## Determination of the biaxial strain in the (0001) plane that sets the mean nearest-neighbour distance of MgZn4O5 (R-3m)

Target: a mean nearest-neighbour distance of 2.1122 Å for MgZn4O5 (R-3m), within 0.0007 Å. Variable: biaxial strain in the (0001) plane. Method: PBEsol in VASP. For this search, runs are limited to -1.5, -1, -0.5 and 0 %.

Starting point: 0 %, with a result of 2.1259 Å.
The current value is too high. Since stretching a crystal usually moves its atoms apart, the next run moves to -0.5 %, which gives 2.1213 Å.
Fitting a straight line to the last two results puts the target near -1.49 %. The run is made at -1.5 %, the nearest available setting, and gives 2.1125 Å.
This meets the target of 2.1122 Å within the tolerance, and the search is complete after three runs.